Finding the share of P replaced by Sb that gives BP (zinc blende) a target density

Calculations with PBE in Quantum ESPRESSO are used to find out at which share of P replaced by Sb the density of BP (zinc blende) equals 4.0 g/cm³, to within 0.2 g/cm³. Only the settings 0, 25, 50, 75 and 100 % can be computed.

At 50 %, the first calculation gives 4.9 g/cm³. The value is too high. Since one run alone does not tell which direction lowers it, a second run follows at 25 %, giving 4.1 g/cm³. The search is complete after two runs, because this value is within the tolerance.